To find a crystal with a band gap of 0.5 eV (tolerance 0.1 eV) among 11 crystals with the antifluorite structure, we calculated candidates individually with LDA in Elk 10.4.9. Structural relaxation had been carried out beforehand with PBEsol.

The table below lists the known mean atomic mass of each candidate.

| candidate | mean atomic mass (u) |
|---|---|
| Na2S | 26.01 |
| Al2Pt | 83.01 |
| Si2Sn | 58.29 |
| K2S | 36.75 |
| Ti2Ni | 51.48 |
| Ta2Ni | 140.20 |
| Ca2Ge | 50.93 |
| Hg2Ge | 157.94 |
| Li2S | 15.31 |
| Li2Se | 30.95 |
| Li2O | 9.96 |

For crystals with the antifluorite structure, earlier results indicate that the band gap is mostly smaller where the mean atomic mass is higher. This served as a guide in the search.

We began with K2S, whose band gap comes out as 2.2 eV.

Being too high, the value calls for a higher mean atomic mass. For Si2Sn, with 58.29 u, the result is 0.0 eV.

From the last two results, a straight line meets the target at a mean atomic mass of roughly 53.39 u. Among those left, Ti2Ni is nearest with 51.48 u, and its result is 0.0 eV.

With the value below the target, we turned to Ca2Ge, whose mean atomic mass is lower at 50.93 u, giving 0.5 eV.

This crystal is therefore the one sought, and the search ended after four runs.